For Sn4SeS3 (single layer), we look for the biaxial strain in its plane that brings the film height to 8.58 Å, to within 0.01 Å, using MACE-MPA-0 calculations in MACE 0.3.16. Runs can be done only at 0, +0.75, +1.5 and +2.25 %, and at no other settings.

First up is 0 %, giving 8.72 Å. Run one used an extreme setting, and its value was too high. That leaves settings on one side only, and +0.75 % comes next, giving 8.67 Å. A straight line through the last two runs reaches the target at about +2.10 %. The nearest available setting is +2.25 %, which gives 8.58 Å. Close enough to 8.58 Å, so no further runs are needed.